You wanted to know what biaxial strain in the (100) plane brings the volume per atom of YSc2N3 (P4/mmm) to 12.08 Å³, give or take 0.03 Å³. I ran PBEsol calculations in SIESTA 5.4.2 to find out. We can run at -1.5, -0.75, 0, +0.75 and +1.5 %, but not at anything in between or beyond those.

I started at 0 %, which gave 12.36 Å³. Because stretching a crystal usually gives it more volume, a value that is too high tells you which side of the range to search. I therefore went to −1.5 % and got 12.08 Å³. That falls within the tolerance, so no further runs were needed.